Calculations with MACE-MPA-0+D3(BJ), performed with MACE 0.3.16, are used to establish at which pressure the lattice parameter a of Na3InF6 (Fm-3m) comes to 7.82 Å within 0.04 Å. The settings open to calculation are restricted to 0, 5, 10 and 20 GPa.

A first calculation is made at 5 GPa, giving 8.26 Å. Because the current result is too high and pressure usually shortens the lattice parameters, the search proceeds to 10 GPa. The value found there is 8.07 Å. A linear estimate from the last two runs places the target at about 16.6 GPa. The run is therefore made at 20 GPa, the nearest available setting, and yields 7.82 Å. This value lies within the tolerance of the target, so the search is concluded after three runs.